The mean nearest-neighbour distance of Ga3InSe3S (P3m1) is to be brought to 2.481 Å, within 0.001 Å, by adjusting the biaxial strain in the (0001) plane. All runs use PBE+D3(BJ) in GPAW 26.7.0. Only the settings -2.4, -1.6, -0.8 and 0 % are accessible to the calculations.

The first run, at -2.4 %, gives 2.474 Å.

At this stage the result is too low. It is known that stretching a crystal usually moves its atoms apart. The search therefore moves to -1.6 %, where the value is 2.481 Å.

This meets the target within the tolerance. The search concludes after two runs.